The task: find the biaxial strain in the (010) plane at which GaIn2Sb3 (Cc) has a volume per atom of 32.51 Å³, give or take 0.04 Å³. Calculations with r2SCAN, run in VASP, will answer it. Before you choose, check which settings are available. The calculations exist only for -1, -0.5, 0, +0.5 and +1 %.

Starting at 0 %, the result is 32.95 Å³.

So far the value is too high. Since stretching a crystal usually gives it more volume, the next setting should lie on the side this points to, so we try -1 %. It gives 32.51 Å³.

Here the result matches the target of 32.51 Å³ within the tolerance, and the search ends.